We determine the pressure for which the density of PdTe (NiAs type) equals 9.330 g/cm³ within 0.010 g/cm³, and we do so by running PBEsol calculations in the unnamed plane-wave code. We can only run the calculations at 0, 1, 2 and 3 GPa.

We begin with a run at 0 GPa, which gives 9.248 g/cm³. The current value is too low, and pressure raises the density. The next setting is therefore 2 GPa. It returns 9.402 g/cm³. We fit a straight line to the last two runs and find the target at roughly 1.1 GPa. Running at 1 GPa, the nearest available setting, gives 9.326 g/cm³. This meets the target of 9.330 g/cm³ within the tolerance, and the search finishes after three runs.